Search over biaxial strain in the (001) plane for a target strain normal to the plane of MnAlO3 (P-1)

The target was a strain normal to the plane of 1.0 %, within 0.2 %, for MnAlO3 (P-1), to be reached by choosing the biaxial strain in the (001) plane. The calculations were done with MACE-MPA-0 in MACE. No runs were possible at settings other than -2.4, -1.2, +1.2 and +2.4 %.

At +2.4 %, the first result was -1.7 %.

The last value was too low. The next setting, -1.2 %, was taken from the side indicated by the fact that a crystal that is stretched in a plane usually gets thinner across it, and the run gave 1.0 %.

That value was close enough to 1.0 %, and the search stopped there, having taken two runs.